Which biaxial strain in the (10-10) plane brings the density of MgZn2O3 (P3m1) to 4.70 g/cm³? We accept anything within 0.01 g/cm³. To find out, we run PBE in VASP 6.6.1. The catch is that runs exist for -4.5, -3, -1.5 and 0 % and for nothing in between.

The first run is at 0 %. It gives 4.56 g/cm³. Right now we are too low. From physics, stretching a crystal usually lowers its density. So the next run should use -1.5 %. That run gives 4.63 g/cm³.

From a straight line through the last two runs, the target sits at roughly -3.0 %. Running at -3 %, the closest option, gives 4.70 g/cm³. That result falls inside the tolerance. The search ends here, with three runs in total.

This table puts every run from the text in one place. It keeps the order in which they ran.

| strain (%) | density (g/cm³) |
|---|---|
| 0 | 4.56 |
| -1.5 | 4.63 |
| -3 | 4.70 |